Among 9 crystals that contain cadmium, we look for a Young's modulus of 122 GPa. Anything within 3 GPa will do. The Young's modulus comes from MACE-MPA-0 calculations in MACE, done for one candidate after another. Earlier calculations give the mean nearest-neighbour distance of each candidate. They are listed below.

```json
[
  {"candidate": "Mn5CdS6 (C2/m)", "mean nearest-neighbour distance (Å)": 2.5725},
  {"candidate": "MgCd4Te5 (Imm2)", "mean nearest-neighbour distance (Å)": 2.8555},
  {"candidate": "Zn6CdTe5Se2 (R3m)", "mean nearest-neighbour distance (Å)": 2.6172},
  {"candidate": "Mg2ZnCd3O6 (Cm)", "mean nearest-neighbour distance (Å)": 2.0523},
  {"candidate": "ZnAlGa3CdO8 (R3m)", "mean nearest-neighbour distance (Å)": 1.9848},
  {"candidate": "ZnCdSeS (Pmm2)", "mean nearest-neighbour distance (Å)": 2.4659},
  {"candidate": "TiCdH2O4 (Pm)", "mean nearest-neighbour distance (Å)": 1.4505},
  {"candidate": "MgCd2Co3O6 (P3m1)", "mean nearest-neighbour distance (Å)": 2.0210},
  {"candidate": "Nb2Cd3P4 (P-43m)", "mean nearest-neighbour distance (Å)": 2.5259}
]
```

Here a rule from crystals that contain cadmium helps. As the mean nearest-neighbour distance goes up, the Young's modulus mostly goes down in these crystals. We choose accordingly.

1. Our first calculation is for MgCd2Co3O6. It gives 71 GPa.
2. With the result below the target, the search moved to TiCdH2O4, whose mean nearest-neighbour distance is smaller at 1.4505 Å, and obtained 123 GPa.

That is our crystal. In total we made two runs.